**Determination of the biaxial strain in the (0001) plane at which Si (P6_3/mmc) attains a given maximum zone-centre phonon frequency without LO shift**

Calculations with SCC-DFTB in DFTB+ are used to determine the biaxial strain in the (0001) plane at which the maximum zone-centre phonon frequency without LO shift of Si (P6_3/mmc) equals 503.13 cm⁻¹, within 0.70 cm⁻¹. Calculations can be carried out at the following settings only: 0, +1.2, +2.4 and +3.6 %.

First, the calculation is carried out at 0 %. The result is 508.50 cm⁻¹.

The value from the first run, made at a limiting setting, is too high. The search is thus confined to one side, and +1.2 % is tried next, giving 502.78 cm⁻¹.

The required value, 503.13 cm⁻¹, is reproduced within the tolerance, and the search is concluded.

If the results are interpolated, exactly 503.13 cm⁻¹ is expected at about +1.13 %.